### A search of films with (11-20) faces that contain arsenic by electron affinity

Which of 11 films with (11-20) faces that contain arsenic has an electron affinity of 3.91 eV, within 0.03 eV? To find out, I calculated the electron affinity for one candidate at a time. I used AM05 in SIESTA. The crystal structures had been relaxed with PBE before these calculations. Earlier calculations provide the band gap of all candidates. These values are listed below.

| candidate | crystal structure | film | band gap (eV) |
|---|---|---|---|
| Al5As3P2(11-20) | R3m | 8.0 Å | 1.21 |
| Al4SbAs2P(11-20) | R3m | 4.1 Å | 1.92 |
| In3As2P(11-20) | P3m1 | 6.5 Å | 0.63 |
| AlInAs2(11-20) | R3m | 8.4 Å | 1.30 |
| Ga2InSbAs2(11-20) | P3m1 | 10.7 Å | 0.76 |
| Al2BiAs(11-20) | P3m1 | 6.4 Å | 0.31 |
| In5AsP4(11-20) | R3m | 8.5 Å | 1.28 |
| Al3AsP2(11-20) | P3m1 | 3.9 Å | 2.17 |
| Ga3SbAs2(11-20) | P3m1 | 6.3 Å | 0.34 |
| AlGa2InAs4(11-20) | R3m | 8.3 Å | 1.23 |
| AlGaSbAs(11-20) | R3m | 8.5 Å | 0.96 |

The choice of candidate follows earlier results. For films with (11-20) faces that contain arsenic, the electron affinity mostly falls as the band gap rises. The first candidate is AlGa2InAs4(11-20). Its electron affinity comes out as 3.71 eV. The result falls short of the target. The next crystal needs a smaller band gap. Ga2InSbAs2(11-20) fits this with 0.76 eV. Its result is 3.92 eV. This crystal meets the target. No further candidates need to be checked.